The strain normal to the plane of ZrCu (Cm) depends on the biaxial strain in the (100) plane. Using PBEsol in VASP, we search for the setting that brings it to −1.777 %, within 0.400 %. Only the settings -2.4, -1.2, +1.2 and +2.4 % can be used in the calculations.

A first calculation is made at +2.4 %. The result is −3.441 %. Because the current value is too low and a crystal that is stretched in a plane usually gets thinner across it, the setting is moved accordingly. The run at +1.2 % gives −1.847 %. Since this is within the tolerance, the search is complete.